The aim was to find the share of Ca replaced by La at which CaAl2 (cubic Laves) has a distance to the site's neighbours of 3.3668 Å, to within 0.0020 Å, using PBE calculations in Quantum ESPRESSO. Calculations are available only at 0, 6.25, 12.5 and 25 %, so the answer is limited to these settings.

Starting at 6.25 %, we obtain 3.3622 Å. That falls short of the target. To learn which way to move, we ran a second calculation at 12.5 %, with a result of 3.3700 Å. No setting meets the tolerance. The target of 3.3668 Å lies between the results at the neighbouring settings 6.25 % and 12.5 %, but neither is close enough. The nearest is 12.5 %, with 3.3700 Å, and a straight line between the two results reaches the target at about 9.9 %.